**Biaxial strain in the (0001) plane and the volume per atom of HgCdSe2 (P3m1)**

Question: at which biaxial strain in the (0001) plane does the volume per atom of HgCdSe2 (P3m1) reach 30.69 Å³, within 0.04 Å³? Calculations with PBE in Quantum ESPRESSO 7.5 answer it. The calculations can be done at -1, -0.5, 0, +0.5 and +1 % and at no other setting.

The first run is at 0 %. It gives 30.33 Å³. Because stretching a crystal usually gives it more volume and the current value is too low, the next setting to try is +1 %. This yields 30.69 Å³. That meets the tolerance, and the search stops after two runs.